Looking among 8 films that contain lanthanum for a band gap of 3.80 eV within 0.20 eV. Band gap is calculated for one candidate at a time, with PBE in Quantum ESPRESSO 7.5. Mean nearest-neighbour distance for each candidate, from earlier calculations:

```
candidate	crystal structure	film	mean nearest-neighbour distance (Å)
La2O3(0001)	P-3m1	6.2 Å	2.4364
La3ScIn2(10-10)	P-3m1	19.2 Å	3.2569
LaSe(001)	rock salt	18.3 Å	2.9956
LaNbO4(001)	I4_1/a	8.8 Å	1.9634
La2ScInO6(010)	P2_1/c	8.6 Å	2.1544
La2SO2(11-20)	P-3m1	6.1 Å	2.4436
LaAl4(100)	I4/mmm	8.7 Å	2.7776
LaTaN2F2(110)	Cmc2_1	7.5 Å	2.0034
```

For films that contain lanthanum, earlier results link a larger mean nearest-neighbour distance mostly to a smaller band gap, which guides the next choice.

Run 1 is La3ScIn2(10-10), with band gap at 0.00 eV.

The value lies below the target, and a candidate with a smaller mean nearest-neighbour distance is taken: La2ScInO6(010) (2.1544 Å), which gives 2.59 eV.

The result is too low, so LaNbO4(001) follows, its mean nearest-neighbour distance smaller at 1.9634 Å. Result 3.92 eV.

This crystal lies within tolerance of the target, and the search is complete.